The question is which of 12 crystals of three elements reaches a minimum direct gap of 2.8 eV, within 0.1 eV. I compute the candidates one by one with mBJ in VASP. I used structures that had been relaxed beforehand with PBEsol. I already have the mean atomic mass for every candidate, as listed here.

```
candidate         mean atomic mass (u)
NaAuSe (P4/nmm)                    100
ScInN2 (P4/mmm)                     47
CdPbS2 (P3m1)                       96
CdGeN2 (R-3m)                       53
Ti2N2O (Cmc2_1)                     28
Ga3AlAs4 (P-43m)                    67
CeZr3O8 (Amm2)                      45
Zn3Te2Se (I-4m2)                    88
ScInO3 (C2/m)                       42
OsSnSe (Pmn2_1)                    129
InAlSb2 (P-4m2)                     96
Ga5SbP4 (I-4)                       59
```

Earlier results for crystals of three elements show that those with a higher mean atomic mass mostly have a smaller minimum direct gap. I used this to choose among the candidates.

1. CdGeN2 comes first, and its minimum direct gap is 2.0 eV.
2. Since the value is below the target, I choose Ti2N2O, whose mean atomic mass is lower at 28 u. Its result is 2.8 eV.

So this crystal is the one I was looking for, found after two runs.